**Locating a prescribed Young's modulus within crystals that contain oxygen**

There are 11 crystals that contain oxygen to choose from. We look for one with a Young's modulus of 59.1 GPa, within 7.0 GPa, calculating one candidate at a time with PBEsol in the unnamed plane-wave code. The formation energy of each candidate has been calculated before. The table that follows reports these results.

```
candidate   structure  formation energy (eV/atom)
LuYV2O8           I-4                     -3.0444
K3Ta2NbO9      P4/mmm                     -2.6898
Ba2ZrRuO6       Fm-3m                     -2.6511
BaSrZrTiO6      F-43m                     -3.2930
Ca3ZnO          Pm-3m                     -1.2502
Lu2Ti2O7        Fd-3m                     -3.3690
NaNbO3            R3c                     -2.5602
ScAuO2           R-3m                     -2.2621
Hf3TiO8          Immm                     -3.3906
HfVSn2O8         Immm                     -2.2959
SiGeO4         C222_1                     -2.2394
```

Among crystals that contain oxygen, a higher formation energy has in earlier results mostly gone together with a lower Young's modulus. The search draws on this tendency.

The search starts with NaNbO3. The result is 136.7 GPa. The value lies above the target. A higher formation energy is called for, and SiGeO4, at -2.2394 eV/atom, gives 57.3 GPa. This lies within the tolerance. This crystal is the one that was sought.